Here we have 14 crystals of two elements, and we want the one whose density is 3.4 g/cm³, give or take 0.4 g/cm³. The density of each candidate gets calculated with PBE in VASP 6.6.1, one after the other. Here is the mean atomic mass of each candidate, which is already known:

| candidate | structure | mean atomic mass (u) |
|---|---|---|
| Hf2H5 | P4/mmm | 51.72 |
| HgF6 | Fm-3m | 44.94 |
| Tl3Pd | Cu3Au type | 179.89 |
| Si6As | P6mm | 34.78 |
| Rh3Te | Cu3Au type | 109.08 |
| PN | P6_3/mmc | 22.49 |
| BaW | P3_221 | 160.59 |
| Mg3O2 | R-3c | 20.98 |
| Au2Sb | Immm | 171.90 |
| Hf5C3 | Pm-3m | 116.06 |
| SnO2 | P4_2/nmc | 50.24 |
| Mn2C | antifluorite | 40.63 |
| BP2 | P-4m2 | 24.25 |
| NaCl | P6/mmm | 29.22 |

So for crystals of two elements, earlier results say the mean atomic mass and the density mostly rise together. A higher mean atomic mass tends to mean a higher density, and we pick on that basis. Our first calculation is for Hf2H5, which comes to 11.3 g/cm³. That is too high, so a crystal with a lower mean atomic mass comes next: Mg3O2, with a mean atomic mass of 20.98 u. It gives 2.8 g/cm³. A straight line through the last two results puts the target at a mean atomic mass of about 23.15 u. Of the candidates left, PN is nearest, at 22.49 u, and gives 2.1 g/cm³. Here the rule of thumb fails, since PN ends up further from the target, so something besides the mean atomic mass plays a part. The next candidate is Mn2C, selected for its higher mean atomic mass of 40.63 u, since the previous value was too low. Its result is 6.9 g/cm³. Taking a straight line through the last two results, the target lands at a mean atomic mass near 27.40 u, so we try NaCl, at 29.22 u, and get 1.1 g/cm³. Drawing a straight line through these two points, the target falls near a mean atomic mass of 33.74 u. Closest among the remaining crystals is Si6As (34.78 u), which gives 3.3 g/cm³. So the search is over, since this crystal is the one being looked for.